We want to find the pressure at which Al (fcc) has a volume per atom of 14.7 Å³, within 0.2 Å³. The runs are done with r2SCAN, using the unnamed code. We should keep in mind that runs can only be made at the following settings: -2, -1, 0, 1.8, 4.2, 9, 45, 50 and 60 GPa.

The first run, at 1.8 GPa, gives 15.6 Å³. The value so far is too high. Since pressure lowers the volume per atom, the next setting should lie on the side this indicates, and so we take 45 GPa, which gives 12.1 Å³.

From a linear estimate based on the last two runs, the target should lie near 12.9 GPa. The run at 9 GPa, as close as the settings allow, gives 14.7 Å³. The value at 9 GPa, 14.7 Å³, meets the target of 14.7 Å³, so we stop after three runs.

For reference, all of these runs are collected here in the order they were carried out.

| pressure (GPa) | volume per atom (Å³) |
|---|---|
| 1.8 | 15.6 |
| 45 | 12.1 |
| 9 | 14.7 |